## Crystals that contain silicon: selection of a crystal with a given volume per atom

For 10 crystals that contain silicon, the task is to find one whose volume per atom equals 12.1 Å³ within 0.3 Å³, by calculating the volume per atom of single candidates in SIESTA with vdW-DF-cx. The mean atomic mass is known for all candidates, as shown in the table.

| candidate | mean atomic mass (u) |
|---|---|
| MgSiN2 (I-42d) | 20 |
| HfTiSi2 (Cmmm) | 71 |
| ZrTi3Si4 (Pm) | 43 |
| MoSiC2 (P-4m2) | 37 |
| TiTaSi2 (Cmmm) | 71 |
| Sc2Si (P6_3/mmc) | 39 |
| NiRuSi4 (R-3m) | 45 |
| SiSn3 (I-42d) | 96 |
| CoNiSi4 (R-3m) | 38 |
| ZrVSi2 (Immm) | 50 |

Among crystals that contain silicon, a higher mean atomic mass has mostly been found together with a larger volume per atom in earlier results, and the search is guided accordingly.

Starting with MgSiN2, a value of 10.9 Å³ was obtained.

To bring the value up, the next pick had a higher mean atomic mass. It was MoSiC2, whose mean atomic mass was 37 u, and the result was 11.9 Å³.

The value falls within the tolerance, so the search was stopped at this crystal.